Which of 14 crystals that contain gallium has a mean nearest-neighbour distance of 2.523 Å, within 0.020 Å? We calculate the mean nearest-neighbour distance with PBEsol in VASP, one candidate at a time. Before any calculation, we have the mean atomic mass of every candidate, as follows.

```
candidate,structure,mean atomic mass (u)
Ga3P2N,I-4m2,47.52
AlGaIn2Sb3As,Pmm2,95.82
Ga3In2AsN6,P3m1,49.81
GaIn6As5P2,R3m,85.37
Ga6Sb2AsP3,P3m1,69.14
GaSb3As3P,Pmm2,86.34
Ga5SbAs4P2,R3,69.33
GaIr2Sn,P-6m2,143.22
Ga4SbAs2P3,R3m,64.34
Ga2WB2,Imm2,68.98
GaInSb2,R-3m,107.02
Sc2GaN3,P6_3/mmc,33.61
Al5Ga3As8,P1,58.97
AlGa5P3N3,Cm,42.55
```

Among crystals that contain gallium, a higher mean atomic mass mostly goes with a larger mean nearest-neighbour distance, as earlier results show. The search uses this relation to choose its candidates.

1. The first candidate is AlGa5P3N3, and its mean nearest-neighbour distance comes out as 2.047 Å.
2. Too low a value calls for a higher mean atomic mass. With 95.82 u, AlGaIn2Sb3As fits, and its calculation yields 2.628 Å.
3. A linear estimate from the last two results places the target near a mean atomic mass of 86.19 u. We take GaSb3As3P, the closest of those left at 86.34 u, and obtain 2.596 Å.
4. From a linear estimate through the last two points, the target requires a mean atomic mass near 64.71 u. The nearest remaining candidate is Ga4SbAs2P3, at 64.34 u, which gives 2.408 Å.
5. Drawing a straight line through the two latest results, we expect the target at a mean atomic mass of roughly 77.80 u. GaIn6As5P2, with 85.37 u, lies nearest among the rest. It yields 2.558 Å.
6. The last two results, joined by a straight line, point to a mean atomic mass of about 80.46 u. Of the candidates left, Ga5SbAs4P2 (69.33 u) comes closest, and its calculation returns 2.411 Å.

After six runs, the search ends without a match. The results so far, together with the rule that guides the search, place the wanted crystal at a mean atomic mass between 69.33 u and 85.37 u, but none of the untried candidates falls in that range. The closest result belongs to GaIn6As5P2, at 2.558 Å.